Using UPET 0.3.1 with PET-MAD-S 1.6, we search for the strain along [010] under uniaxial stress at which the mean nearest-neighbour distance of Hf2Ta3C5 (C2/m) equals 2.215 Å to within 0.002 Å. The settings open to us are limited to -3, -2, -1 and 0 %, so only these can be considered.

At 0 %, the first calculation yields 2.242 Å. The result is too high. Physics helps with the next choice here: stretching a crystal usually moves its atoms apart. Following this, we move to -2 %, which gives 2.216 Å. That lies close enough to the target of 2.215 Å, and the search is complete after two runs.